## Si (diamond): longitudinal speed of sound against share of Si replaced by Sn

Runs with PET-OMat-S in UPET 0.3.1 are used to find the share of Si replaced by Sn at which Si (diamond) reaches a longitudinal speed of sound of 3.54 km/s. A deviation of up to 0.10 km/s is accepted. Calculations can be done for 0, 37.5, 50, 75 and 100 % and for no other setting.

At 37.5 %, the first run yields 5.28 km/s.

Too high so far. To find the direction, we try 0 %. The result is 8.53 km/s.

A straight line through the last two runs reaches the target at about 58 %. The nearest available setting is 50 %. It gives 4.80 km/s.

A linear estimate from the last two runs points to about 67 %. We run at 75 %, the closest setting available. The result is 3.91 km/s.

The last change was in the right direction. It was too small, so 100 % comes next. It yields 3.27 km/s.

Neither 75 % nor 100 % gives a result within the tolerance. Their results lie on either side of 3.54 km/s. Of the two, 100 % comes closer, with 3.27 km/s. A straight line through both results meets the target at about 89 %.